The bulk modulus of AuSn (NiAs type) should come to 101 GPa, give or take 1 GPa. We vary the pressure and compute the bulk modulus with PBEsol in VASP. The search is limited to 0, 0.5, 1, 1.5 and 2 GPa. Runs at other settings are not possible.

At 0 GPa, the first run gives 90 GPa. After a first run at the end of the range that came out too low, only one direction is left. 1 GPa gives 96 GPa. A straight line through the last two runs reaches the target near 1.83 GPa. The closest available setting is 2 GPa, which gives 101 GPa. The result meets the tolerance. We stop here.